Searching for a wanted Young's modulus across crystals that contain nitrogen

Here we search among 13 crystals that contain nitrogen for a Young's modulus of 113.2 GPa. A result within 20.0 GPa counts as a match. We calculate the candidates one after another with MACE-MPA-0 in MACE. Here are the candidates together with their formation energies, taken from earlier calculations.

```
candidate          formation energy (eV/atom)
Ta3NbV2N6 (P3)                          -0.96
Ta3Nb5N8 (P3m1)                         -1.09
Ti3C2N (P-3m1)                          -1.20
Ti3NbN4 (Cmmm)                          -1.58
AlGa5P4N2 (Cm)                          -0.34
MgGePN (P3m1)                           -0.46
TiTaN2 (P-3m1)                          -1.25
HfIn3N4 (Pm-3m)                         -0.14
Al2Ga4As5N (P3m1)                       -0.27
HfNb2CN2 (I4mm)                         -1.17
Sc3AlN (Pm-3m)                          -1.10
VBeN2 (P6_3/mmc)                        -0.72
CdCN2 (R-3m)                            -0.01
```

Earlier results for crystals that contain nitrogen show that those with a higher formation energy mostly have a lower Young's modulus. We can use this to guide our choice among the candidates. We start with TiTaN2, whose Young's modulus comes out as 382.1 GPa. The result is above the target. Moving to a higher formation energy leads to AlGa5P4N2, whose formation energy is -0.34 eV/atom. The calculation gives 98.2 GPa. This falls within the tolerance, so the search is complete after two runs, and this crystal is our answer.